Here we search for one setting. What biaxial strain in the (0001) plane brings the in-plane stress of LaCuO2 (R-3m) to 2.331 GPa? We accept any result within 0.200 GPa. The runs use the unnamed code with PBE. Our choice is limited to -1.5, -0.75, +0.75 and +1.5 %. Any other setting is outside what we can compute.

First try: −1.5 %. This gives −2.537 GPa. We are too low at the moment. Recall that more stretching needs more tensile stress. This points us to +0.75 %, which gives 1.198 GPa. A linear estimate from the last two runs puts the target near +1.43 %. We take the closest setting we have, +1.5 %. The result is 2.345 GPa. This is within the tolerance, and the search ends. In total we made three runs.